Using PBE+U in VASP, I calculate the formation energy of one candidate at a time until one of 14 crystals of space group P-4m2 that contain fluorine reaches -2.590 eV/atom, within 0.020 eV/atom.

From earlier calculations I already know the volume per atom of each candidate:

| candidate | volume per atom (Å³) |
|---|---|
| MnNiF4 | 11.90 |
| MnFeF4 | 12.09 |
| CsK3Cr2F12 | 17.87 |
| CsNa3V2F12 | 16.03 |
| RbK3Mn2F12 | 16.82 |
| CsK3V2F12 | 18.13 |
| RbK3Cr2F12 | 17.02 |
| Cs3KMn2F12 | 20.19 |
| RbK3V2F12 | 17.30 |
| CsRb3Cr2F12 | 19.30 |
| CsK3Mn2F12 | 17.70 |
| MnCoF4 | 11.59 |
| Rb3KCr2F12 | 18.02 |
| KNa3Cr2F12 | 14.26 |

Earlier results on crystals of space group P-4m2 that contain fluorine link a larger volume per atom to a lower formation energy in most cases, and I rely on that when picking candidates. For KNa3Cr2F12, the first crystal I calculate, the result is -2.856 eV/atom. That is too low, so I turn to a crystal with a smaller volume per atom: MnCoF4, whose volume per atom is 11.59 Å³. It gives -2.603 eV/atom. That matches the target of -2.590 eV/atom, and I stop after two runs.